Which of the 9 films with (100) faces that contain silicon has a surface energy of 2.73 J/m², give or take 0.06 J/m²? I checked one candidate at a time with PBE calculations in CP2K. Earlier calculations already give the mean nearest-neighbour distance of every candidate, listed below.

```
candidate      crystal structure    film  mean nearest-neighbour distance (Å)
WSi2(100)                 I4/mmm   9.7 Å                                 2.57
SiO2(100)                 Pna2_1   5.1 Å                                 1.63
MoSiO4(100)                 Cmmm  12.7 Å                                 1.83
CoNiSiGe(100)               P2_1  13.5 Å                                 2.34
ZrSiO4(100)                I-4m2   7.4 Å                                 1.81
TiTaSiGe(100)             Pmn2_1   7.0 Å                                 2.53
Hf2Si3Ge(100)                 C2   8.8 Å                                 2.61
NiSi(100)                   Pnma  15.3 Å                                 2.29
ZrNiSi2(100)              Pmn2_1   7.7 Å                                 2.43
```

To choose, I relied on what earlier results show for films with (100) faces that contain silicon: where the mean nearest-neighbour distance is larger, the surface energy is mostly higher too.

SiO2(100) came first and gave 0.68 J/m². Too low, so I picked WSi2(100), whose mean nearest-neighbour distance of 2.57 Å is larger. Its result was 2.70 J/m². This one fits, and the search ended after two runs.